Searching crystals of space group P6_3/mmc for a wanted density

We search 13 crystals of space group P6_3/mmc for a density of 6.972 g/cm³, within 0.600 g/cm³. Each candidate needs its own calculation. These use BLYP in VASP. The mean atomic mass is already known for each candidate. The table lists it.

```
candidate  mean atomic mass (u)
Ag                       107.87
Sn                       118.71
RbNiCl3                   50.10
B                         10.81
Y                         88.91
Re2C                     128.14
As                        74.92
Mn                        54.94
Na                        22.99
Re                       186.21
Cr                        52.00
Al                        26.98
Sr                        87.62
```

We know something about crystals of space group P6_3/mmc from earlier results. Their mean atomic mass and density mostly rise together. So a candidate with a higher mean atomic mass likely has a higher density.

We begin with Mn, which gives 8.211 g/cm³. We are above the target. Next is Cr, with a lower mean atomic mass of 52.00 u. Its result is 7.012 g/cm³. The result is close enough to the target. This crystal is the answer.